## Tuning the Poisson's ratio of ZnTe (zinc blende) by biaxial strain in the (001) plane

Calculations with PBEsol, performed in Quantum ESPRESSO, are used to determine the biaxial strain in the (001) plane at which ZnTe (zinc blende) attains a Poisson's ratio of 0.2825, within 0.0010. The setting can take only the values -1.5, 0, +1.5 and +3 %, and no others are available for calculation.

A first calculation at 0 % gives a value of 0.2991. With the value too high and the trend unknown, the next run is placed at +3 %, giving 0.2832. As this is within the tolerance of the target value, no further runs were made. The search required two runs.